The transverse strain of ZrTiVN3 (P3m1) was to be brought to 0.50 %, within 0.05 %, by choice of the strain along [1-100] under uniaxial stress. The runs used PET-OMAD-S in UPET 0.3.1. No runs were possible between or beyond the listed settings, which were -1.6, -0.8, +0.8 and +1.6 %.

A first run at +0.8 % gave −0.25 %.
Because a crystal that is stretched in one direction usually shrinks across it and the value so far was too low, the setting −1.6 % was tried next. It gave 0.52 %.
With this the target was reached within the tolerance. The search took two runs in total.